Among 11 crystals of three elements, we seek a crystal whose Young's modulus equals 231.47 GPa to within 20.00 GPa. Candidates are calculated one after the other with PBE, using Quantum ESPRESSO. The following table lists the candidates together with their mean nearest-neighbour distance, taken from earlier calculations.

```
candidate	mean nearest-neighbour distance (Å)
ZrPtGe (half-Heusler)	2.6840
Sc3TiN4 (Pm-3m)	2.2179
ZrCu2Au (Heusler)	2.7268
Cs5ICl4 (P4/mmm)	3.5661
CdPb3F8 (Pm-3m)	2.4707
YIn2N3 (P-3m1)	2.3869
TiSnO4 (P-42_1m)	1.9811
TiNbN2 (P-6m2)	2.1652
LiGaF4 (P-43m)	1.8199
Nb2CO (P-6m2)	2.2506
K5AuSb2 (R-3m)	3.2511
```

The selection relies on a trend found earlier for crystals of three elements: a larger mean nearest-neighbour distance mostly accompanies a lower Young's modulus. The first candidate is K5AuSb2, whose Young's modulus comes out as 16.52 GPa. The value lies below the target. Choosing a smaller mean nearest-neighbour distance, the next candidate is ZrPtGe at 2.6840 Å, giving 157.96 GPa. A straight line through the two latest results reaches the target at a mean nearest-neighbour distance near 2.3893 Å. With 2.3869 Å, YIn2N3 is the nearest remaining candidate and gives 213.03 GPa. The crystal sought has thereby been found, after three runs in total.